The question here is at which biaxial strain in the (001) plane the mean nearest-neighbour distance of Al2O3 (Pna2_1) reaches 1.812 Å, to within 0.001 Å. We answer it with PET-OMat-S+D3(BJ) calculations in UPET 0.3.1. Only the settings -2, -1, 0, +1 and +2 % are available for runs.

Starting at 0 %, the result is 1.804 Å.

As stretching a crystal usually moves its atoms apart, and the result so far is too low, +2 % is tried next. It yields 1.819 Å.

A straight line through the last two runs reaches the target at about +1.1 %. The nearest available setting is +1 %, which gives 1.812 Å.

This meets the target of 1.812 Å within the tolerance, so no further runs are needed.